### A crystal of specified bulk modulus from crystals of space group Pca2_1

Among 8 crystals of space group Pca2_1, one with a bulk modulus of 190.7 GPa, within 5.0 GPa, is sought. Candidates are calculated one at a time with PET-OMat-S in UPET. Values of volume per atom for the candidates, taken from earlier calculations:

| candidate | volume per atom (Å³) |
|---|---|
| MgZnSe2 | 25.269 |
| MnPBr | 16.663 |
| HfO2 | 11.248 |
| HfS2 | 19.874 |
| NiBiP | 18.523 |
| ZrO2 | 11.597 |
| HfSe2 | 23.175 |
| Al2SbAs | 26.641 |

For crystals of space group Pca2_1, earlier results link a larger volume per atom mostly to a lower bulk modulus. The search uses this to choose candidates. Starting with NiBiP gives 87.8 GPa. Too low. Next is HfO2, whose volume per atom is smaller at 11.248 Å³, giving 205.6 GPa. A straight line through the last two results puts the target at a volume per atom of about 12.168 Å³. Of those left, ZrO2 comes nearest (11.597 Å³) and gives 190.8 GPa. This crystal meets the target 190.7 GPa within the tolerance and ends the search after three runs.